At which biaxial strain in the (001) plane does the density of AlAs (zinc blende) reach 3.761 g/cm³, within 0.004 g/cm³? Calculations with PBEsol in ABINIT 10.8.3 are used to find it. Only the settings -2.25, -1.5, -0.75 and 0 % are available for runs.

A first calculation at 0 % yields 3.705 g/cm³. The search moves to -1.5 %, because the value is too low and stretching a crystal usually lowers its density. At -1.5 % the result is 3.763 g/cm³. This is within the tolerance, and the search ends after two runs. Exactly 3.761 g/cm³ corresponds to roughly -1.448 %, interpolated between the runs.